Screening of crystals of three elements by mean nearest-neighbour distance

From a set of 12 crystals of three elements, a crystal with a mean nearest-neighbour distance of 2.35 Å, allowing a deviation of 0.03 Å, is to be found. Each candidate is calculated individually in GPAW at the r2SCAN level. The mean atomic mass of each candidate is already known and is listed in the following table.

```
candidate,structure,mean atomic mass (u)
SrPd2As2,I4/mmm,90.1
Cr2Al2C3,C2/m,27.7
LaAl3Pd2,P6/mmm,72.1
Ge4Sn3C,R3m,82.3
KZn9Co2,P6/mmm,62.1
GaCu6Sb,Pmm2,71.6
CuAu3Sn2,Immm,148.6
Nb2AsP,Cm,72.9
NbO2F,P4/mmm,36.0
Si6Ge5C,Cm,45.3
YTlSe2,I4/mcm,112.8
V3Cr3Si2,R32,45.6
```

Among crystals of three elements, earlier results show that the mean nearest-neighbour distance is mostly larger where the mean atomic mass is higher. The candidates are chosen with this in mind. A first calculation is made for SrPd2As2, yielding 2.71 Å. A lower mean atomic mass is sought in the next candidate because the last result lies above the target. This leads to V3Cr3Si2, with 45.6 u, which gives 2.36 Å. The target is thereby met within the tolerance, and this crystal is taken as the one looked for.